## Finding the thickness of a film with (100) faces that gives GeO2 (rutile) the wanted band gap

We look for the thickness of a film with (100) faces that gives GeO2 (rutile) a band gap of 2.81 eV, within 0.02 eV, using r2SCAN calculations in VASP 6.6.1. For this exercise, the available settings are limited to 4.4, 6.6, 8.9 and 11.1 Å.

At 6.6 Å, the first run gives 3.02 eV.

Next, to find out which way to move from a value that is too high, we run at 4.4 Å: 3.25 eV.

That moved away from the target. Turning to the other side, a run at 11.1 Å gives 2.80 eV.

With this, the result is within the tolerance and we stop after three runs.